I ran r2SCAN+rVV10 in VASP to find the pressure at which AlB2N3 (C2/m) reaches a minimum direct gap of 3.463 eV. The tolerance was 0.007 eV. The runs are limited to 0, 0.5, 1 and 1.5 GPa.

The first run, at 0 GPa, gives 3.415 eV. My first run sat at the very end of the available settings. Its value came out too low. So the search can only move in one direction. I ran 0.5 GPa next. The result is 3.463 eV. This one is within the tolerance. The search is finished.